Which of 10 crystals of space group R-3c has a net spin moment per atom of 0.495 μB, within 0.020 μB? To answer this, the net spin moment per atom was calculated one candidate at a time using PBEsol in VASP 6.6.1. The following table summarises the volume per atom of each candidate as known from earlier calculations.

| candidate | volume per atom (Å³) |
|---|---|
| CeCoO3 | 10.563 |
| NdAlO3 | 10.420 |
| Sr3Co2O6 | 12.389 |
| InFeO3 | 10.183 |
| YFeO3 | 10.411 |
| LaCrO3 | 11.366 |
| NdGaO3 | 11.343 |
| Sr3CoIrO6 | 13.170 |
| Ca3LiRuO6 | 11.767 |
| NiCl3 | 18.482 |

Among crystals of space group R-3c, previous results suggest that when the volume per atom is larger, the net spin moment per atom is mostly smaller, so this relation was used to select candidates.

The search begins with Ca3LiRuO6, for which the calculation gives 0.273 μB. As this is too low, a crystal with a smaller volume per atom was needed, so InFeO3 (volume per atom of 10.183 Å³) came next and gave 0.485 μB. With a result of 0.485 μB, InFeO3 meets the target of 0.495 μB, and the search was completed in two runs.